PBEsol calculations in Quantum ESPRESSO are used to find the pressure at which Be2C (antifluorite) has a maximum zone-centre phonon frequency without LO shift of 783.87 cm⁻¹, to within 4.00 cm⁻¹. The available settings are 0, 5, 10, 15 and 20 GPa, and no runs can be made at other values.

At 0 GPa the calculation gives 711.89 cm⁻¹. First run at an extreme setting: the value is too low. All remaining settings lie on one side of it. Next is 5 GPa, with a result of 731.50 cm⁻¹.

On a straight line through the last two runs, the target falls at about 18.4 GPa. The run at 20 GPa, closest to that, gives 783.72 cm⁻¹. This meets the target: 20 GPa, with 783.72 cm⁻¹.